# The effective electron mass of crystals of 5 elements: looking for a target value

Which of 12 crystals of 5 elements has an effective electron mass of 0.108 mₑ, within 0.020 mₑ? To find out, the effective electron mass was calculated for one candidate after another with PBEsol in GPAW 26.7.0.

The table below lists the minimum direct gap of each candidate, taken from earlier calculations.

| candidate | structure | minimum direct gap (eV) |
|---|---|---|
| BaSrZrSnO6 | F-43m | 4.24 |
| BaSrTiSnO6 | Pmm2 | 3.13 |
| NaTiSnBiO6 | R3 | 2.49 |
| Mg2Zn2SiGeO8 | Imm2 | 2.46 |
| Na6Se2ClO8F | Fm-3m | 3.90 |
| Cs2SnPbBr5Cl | Amm2 | 0.75 |
| CuAgHgSiS4 | I-4 | 0.40 |
| RbPbIBrCl | Pmmm | 1.16 |
| MgHgGeSnO6 | R3 | 1.35 |
| Na6S2ClO8F | Fm-3m | 4.85 |
| ZnCdC4S4N4 | I-4 | 3.68 |
| Rb2SnPbIBr5 | Pmmm | 0.57 |

Earlier results for crystals of 5 elements show that those with a larger minimum direct gap mostly have a larger effective electron mass, and this was used to guide the choice of candidates.

The search started with BaSrZrSnO6, giving an effective electron mass of 0.385 mₑ. The value is above the target, so the next candidate has a smaller minimum direct gap. This is ZnCdC4S4N4 (3.68 eV), which gives 2.531 mₑ. This is further from the target than before, despite the minimum direct gap of ZnCdC4S4N4, so the minimum direct gap alone cannot guide the search. I carried on nonetheless. Since the result is too high, I moved to CuAgHgSiS4, whose minimum direct gap is smaller at 0.40 eV, and this gives 0.113 mₑ. This is within the tolerance, so this crystal is the one that was being looked for.